At which biaxial strain in the (0001) plane does the mean nearest-neighbour distance of Si3Ge2C (P3m1) reach 2.125 Å, give or take 0.001 Å? Calculations with PBEsol in GPAW can answer that. The choice is limited to the settings that can actually be calculated, namely -4.5, -3, -1.5 and 0 %.

A first calculation at 0 % yields 2.152 Å. With the current value too high, we can use a simple physical fact. Stretching a crystal usually moves its atoms apart. Following this, the search moves to -3 % and obtains 2.131 Å. A linear estimate from the last two runs points to about -3.9 %. The nearest setting we can use is -4.5 %, and it gives 2.125 Å. That is within the tolerance, so the search ends here after three runs.